The share of In replaced by Al is sought at which GaInSb2 (C222) has a volume per atom of 24.869 Å³, within 0.100 Å³, using calculations with PBEsol in VASP 6.6.1. Runs could be performed at 0, 33.3, 66.7 and 100 % and at no other settings.

A first calculation at 100 % gives 22.794 Å³. The first run, at the extreme end of the available settings, gives a value below the target, so only the settings on one side remain. The next is 66.7 %, which gives 23.476 Å³. Continuing in the same direction, the run at 33.3 % gives 24.145 Å³. The target lies further on, and the run at 0 % yields 24.810 Å³. With this value inside the tolerance, no further runs are needed.